I looked for the biaxial strain in the (100) plane at which B3PN2 (Imm2) has a mean nearest-neighbour distance of 1.6560 Å, within 0.0030 Å. The runs used PBEsol in VASP 6.6.1. Keep in mind that the settings are limited to 0, +1.2, +2.4 and +3.6 %.

I started at 0 %. That gave 1.6404 Å. So far the value is too low. Since stretching a crystal usually moves its atoms apart, the next setting should be +2.4 %. It gives 1.6743 Å.

A straight line through the last two runs reaches the target at about +1.1 %. The nearest available setting is +1.2 %. It gave 1.6569 Å. This lies within the tolerance of the target. The search took three runs.